# Target minimum direct gap of GeO2 (rutile): scan over biaxial strain in the (001) plane

Calculations with PBE in Quantum ESPRESSO 7.5 were run for GeO2 (rutile) to find the biaxial strain in the (001) plane giving a minimum direct gap of 1.18 eV, within 0.01 eV. Runs could be carried out only at 0, +0.5, +1 and +1.5 %.

We started at 0 %, which gave 1.24 eV.
The opening run sat at one end of the range of settings, and its result was too high. That left settings on one side only, and the run at +1 % that followed gave 1.18 eV.
This met the requirement, and no further runs were made.